**Screening crystals that contain zinc by formation energy**

Which of 10 crystals that contain zinc reaches a formation energy of -1.08 eV/atom, within 0.05 eV/atom? We answer this with PBEsol in SIESTA, calculating one candidate at a time. Earlier calculations give the mean nearest-neighbour distance of each candidate, listed below.

| candidate | mean nearest-neighbour distance (Å) |
|---|---|
| ZnCdSnO3 (Imm2) | 2.1212 |
| Zn3HgTe4 (R3m) | 2.6382 |
| Mg2ZnCdO4 (Pm) | 1.9962 |
| MgZn3Se2S2 (P3m1) | 2.3759 |
| Mg2ZnCd2Hg3Te8 (Cm) | 2.7633 |
| Mn3Zn2Ag (Cmmm) | 2.6402 |
| Zn2CdHg2S5 (Imm2) | 2.4104 |
| Zn2Cd2HgSe5 (Cm) | 2.5467 |
| Zn2Cd2GeSnO8 (Pmm2) | 2.0001 |
| MgZn3Cd2O6 (P31m) | 1.9991 |

Among crystals that contain zinc, a larger mean nearest-neighbour distance mostly goes with a higher formation energy, according to earlier results. The search uses this to pick candidates.

We start with MgZn3Cd2O6, whose formation energy comes out as -1.57 eV/atom.

To raise the value, the next candidate is ZnCdSnO3, with a larger mean nearest-neighbour distance of 2.1212 Å. It gives -1.11 eV/atom.

That matches the target of -1.08 eV/atom within the tolerance, and the search ends after two runs.